The aim here is to find which of 10 crystals of space group P-6m2 has a Debye temperature of 602.53 K within 10.00 K, calculating the Debye temperature with MACE-MPA-0 in MACE 0.3.16 for one candidate at a time.

Earlier calculations give the mean nearest-neighbour distance of every candidate, and these values are collected in the following table.

| candidate | mean nearest-neighbour distance (Å) |
|---|---|
| Nb2W3C2N3 | 2.19 |
| NiAgIr6 | 2.69 |
| Y4P2Se3 | 2.83 |
| Ti2TaN3 | 2.17 |
| ZrFe6SiGe5 | 2.48 |
| TiNbAlC | 2.32 |
| W2P3 | 2.34 |
| Y2Se2S | 2.79 |
| GaNi3Bi | 2.44 |
| TaVBe2Ga2 | 2.36 |

Among crystals of space group P-6m2, a larger mean nearest-neighbour distance has mostly gone along with a lower Debye temperature in earlier results, which served as a guide in this search. The first calculation, for ZrFe6SiGe5, gives a Debye temperature of 471.39 K. Being too low, the result leads to TiNbAlC, a candidate with a smaller mean nearest-neighbour distance of 2.32 Å. Its calculation gives 570.43 K. As the result falls short of the target, Nb2W3C2N3, with a smaller mean nearest-neighbour distance of 2.19 Å, is calculated next and gives 455.14 K. Contrary to the rule of thumb, Nb2W3C2N3 takes the value further from the target, which shows that the mean nearest-neighbour distance does not decide everything, and the search continues. To raise the value, the search moves to a smaller mean nearest-neighbour distance and takes Ti2TaN3 (2.17 Å), which gives 602.57 K. This is the crystal the search was looking for, so no further candidates were examined.